Among 8 crystals that contain gallium, I searched for the one whose minimum direct gap is 2.9 eV, with a tolerance of 0.1 eV. I calculated the minimum direct gap for each candidate in turn using PBE+SOC in VASP 6.6.1. For the geometry of each crystal I used structures relaxed earlier with PBEsol.

For every candidate the mean atomic mass was known beforehand, as shown in the table.

```
candidate,structure,mean atomic mass (u)
GaInN2,P-4m2,53.14
GaAlN2,P-4m2,31.18
ScAl2Ga3N6,P3m1,32.68
YGaN2,P-4m2,46.66
YScGaN3,P3m1,40.93
GaInN2,R3m,53.14
ScAl2Ga3As6,P3m1,63.14
GaIn2P3,P3m1,65.38
```

Earlier results for crystals that contain gallium show that those with a higher mean atomic mass mostly have a smaller minimum direct gap. I used this to guide my choice.

The first candidate I calculated was YGaN2, and its minimum direct gap came out as 1.8 eV. This was too low, so I chose a crystal with a lower mean atomic mass next: ScAl2Ga3N6, whose mean atomic mass is 32.68 u. It gave 2.7 eV. The value was too low. I therefore picked GaAlN2, with a lower mean atomic mass of 31.18 u, and got 2.8 eV. I took this crystal as the answer, having made three runs.